## Tuning the Fermi velocity of FeNiPt2 (P4/mmm) by shear strain between [110] and [001]

The aim is to find the shear strain between [110] and [001] at which FeNiPt2 (P4/mmm) has a Fermi velocity of 3.545 ×10⁵ m/s, within 0.006 ×10⁵ m/s. Method: r2SCAN-L in VASP. Runs are possible only at the following settings: 0, +2.25, +4.5 and +6.75 %.

The search starts at 0 %, with a result of 3.483 ×10⁵ m/s. Starting at the extreme setting left a value that is too low. Every remaining setting lies on one side. The next run uses +4.5 % and gives 3.546 ×10⁵ m/s. Close enough to the target. Search finished after two runs.